The question is at which thickness of a film with (100) faces the electron affinity of HfO2 (P4_2/nmc) reaches 1.957 eV, within 0.020 eV. I answer it with PBEsol calculations in GPAW 26.7.0. The protocol allows runs at 3.6, 7.1, 10.7 and 14.2 Å and at no other settings.

At 10.7 Å, the first calculation yields 1.998 eV. Too high so far. Since a single point does not tell me the direction, I run at 3.6 Å as well and obtain 2.266 eV. The last step went the wrong way, so I go to 14.2 Å, on the other side. It gives 1.951 eV. That meets the target of 1.957 eV within the tolerance, and the search ends after three runs.